Dependence of the density of states near the Fermi level of Fe2Si (I4/mmm) on thickness of a film with (001) faces

A target density of states near the Fermi level of 0.897 states/eV per atom, with a tolerance of 0.009 states/eV per atom, is set for Fe2Si (I4/mmm). The required thickness of a film with (001) faces is located by calculations with WC in GPAW 26.7.0. The crystal structures had been relaxed beforehand with PBEsol. Only the settings 4.4, 8.8, 13.2 and 17.6 Å are available for runs.

At 8.8 Å, a value of 1.006 states/eV per atom is obtained in the first run. The value exceeds the target. Since the direction is not known from a single run, a second run is made at 13.2 Å, giving 0.939 states/eV per atom. The direction of the last step was correct, though not sufficient. At 17.6 Å, further along, 0.901 states/eV per atom is obtained. This is within the tolerance, and the search ends after three runs.